### Screening crystals that contain germanium for a target minimum direct gap

We search 13 crystals that contain germanium for one with a minimum direct gap of 2.1 eV (to within 0.1 eV), calculating candidates one by one with LDA in GPAW 26.7.0. Structural relaxation was done separately, with r2SCAN. Each candidate's mean atomic mass is already available, as shown below.

```
candidate              mean atomic mass (u)
Mg2GeSnO6 (Cc)                         33.6
ZrGe5Pb4 (I-4)                        128.3
Ga4GeO8 (C2/m)                         36.9
HfSi3Ge2N8 (C2)                        37.1
Si7Ge (P-4m2)                          33.7
Li2MgGeSe4 (I-42m)                     53.3
Ge2Bi2Te5 (Cm)                        133.5
Zn2GeSnO6 (R3)                         41.8
GeSnO4 (Cmmm)                          42.6
CdGe2SnN4 (Cm)                         54.1
ZrPtGe (half-Heusler)                 119.6
Hf2SiGeO8 (I-4)                        48.8
Sc2GeTe3Se (Imm2)                      89.2
```

Among crystals that contain germanium, a higher mean atomic mass has mostly gone with a smaller minimum direct gap in earlier results. We use this to pick candidates.

Sc2GeTe3Se comes first, and its minimum direct gap is 0.3 eV. The value is too low, and Mg2GeSnO6, having a lower mean atomic mass of 33.6 u, is therefore examined. It gives 2.2 eV. This is the crystal we were after, which completes the search.